Determination of the biaxial strain in the (10-10) plane at which Mg2AsBr (R-3m) attains a target density

It was to be determined at which biaxial strain in the (10-10) plane the density of Mg2AsBr (R-3m) comes to 3.79 g/cm³ within 0.01 g/cm³. Calculations were performed with UPET 0.3.1 at the PET-OMAD-S level. No runs can be carried out except at -1, -0.5, 0, +0.5 and +1 %.

A first calculation was made at 0 %, yielding 3.76 g/cm³.

So far the result is too low. It is known that stretching a crystal usually lowers its density. Accordingly, -0.5 % is chosen as the next setting, and 3.79 g/cm³ is obtained. The tolerance is met, and the search is concluded with two runs in total.